The question is at which biaxial strain in the (111) plane the volume per atom of SrTiO3 (cubic perovskite) reaches 11.899 Å³, within 0.020 Å³. I answered it with calculations using PBEsol in VASP 6.6.1. Runs were only possible at -0.75, 0, +0.75 and +1.5 %, so the answer is limited to those points.

A first run at -0.75 % yields 11.708 Å³. So far the result is too low, and stretching a crystal usually gives it more volume. That points to 0 %, and running it gave 11.826 Å³. From a linear estimate through the last two runs, the target should be near +0.46 %. The closest available setting, +0.75 %, gives 11.947 Å³. Since 0 % and +0.75 % are adjacent settings and their results straddle 11.899 Å³ without either landing within tolerance, there is nothing more to try. The nearest is +0.75 %, giving 11.947 Å³. Drawing a straight line between the two gives about +0.45 %.